# Thickness of a film with (10-10) faces as a handle on the mean nearest-neighbour distance of AlGaCu2O4 (P-3m1)

Task: find the thickness of a film with (10-10) faces at which the mean nearest-neighbour distance of AlGaCu2O4 (P-3m1) reaches 1.851 Å, within 0.001 Å. Each trial is an LDA calculation in CP2K. You may choose from 5, 7.6, 10.1 and 12.6 Å, and no other settings are possible.

The search begins at 5 Å, which gives 1.838 Å.

Since the starting setting was an extreme one and its result came out too low, the search can only move in one direction. Trying 7.6 Å gives 1.849 Å.

That moved in the right direction, though not far enough. Going further, to 10.1 Å, gives 1.851 Å.

With this, the result is within the tolerance and we stop after three runs.

To summarise, the next table shows all of these runs in the order they were performed.

| thickness (Å) | mean nearest-neighbour distance (Å) |
|---|---|
| 5 | 1.838 |
| 7.6 | 1.849 |
| 10.1 | 1.851 |